### Finding the pressure that gives RbLuAsI (R3m) the wanted electronic permittivity

This search looks for the pressure that gives RbLuAsI (R3m) an electronic permittivity of 6.50, within 0.03. All runs use PBEsol in the unnamed code. Only a fixed set of settings is available for runs, namely 0, 1, 2 and 4 GPa.

We start at 0 GPa and get 6.34. The first run already used the setting at one end of the range, and the result came out too low. That leaves only the settings on one side, so the next run uses 1 GPa, which gives 6.50. The target of 6.50 is met within the tolerance, and the search ends here.